Pressure needed for a target volume per atom in MgZnO2 (P-6m2)

The question is which pressure brings the volume per atom of MgZnO2 (P-6m2) to 11.37 Å³, within 0.02 Å³. It is answered with PET-OMat-S in UPET 0.3.1. Values are available at 0, 1.5, 3 and 4.5 GPa. Other settings have no entries.

First run: at 0 GPa, 11.61 Å³.

The current value is too high. The next setting is 1.5 GPa, because pressure lowers the volume per atom. The result is 11.48 Å³.

By a straight line through the last two points, the target lies at about 2.8 GPa. Nearest setting: 3 GPa. Result: 11.36 Å³.

The result is within the tolerance, so no further run is needed.